# Matching a required formation energy within a set of crystals of three elements

For 14 crystals of three elements, the formation energy is calculated with r2SCAN in the unnamed plane-wave code, candidate by candidate, until one reaches −0.360 eV/atom within 0.090 eV/atom.

Earlier calculations provide the volume per atom for the candidates as follows.

```
candidate	structure	volume per atom (Å³)
GeSn4Te5	I4	31.7
Al2CdTe4	P-42m	32.9
ThRu3Si2	P6/mmm	16.4
LiMgBi	P4/nmm	23.1
LaMg2Ge2	P-3m1	25.1
YNbO4	P4/nbm	12.2
HfZnN2	P3m1	12.0
AgInTe2	R3m	34.3
Al3As2P	Imm2	22.1
AlGa4Sb5	R3m	29.0
Ag2HN	R3m	13.3
CdTiO3	R3c	11.3
TiWN	R3m	12.1
Al5Co2Cu3	P4/mmm	12.3
```

Among crystals of three elements, a larger volume per atom mostly goes with a higher formation energy, according to earlier results. This guides the choice of candidates. The first run, for Al2CdTe4, yields a formation energy of −0.568 eV/atom. Since the value is below the target, a crystal with a larger volume per atom is chosen next. This is AgInTe2, at 34.3 Å³, and it gives −0.311 eV/atom. This crystal is the one that was looked for, and the search ends after two runs.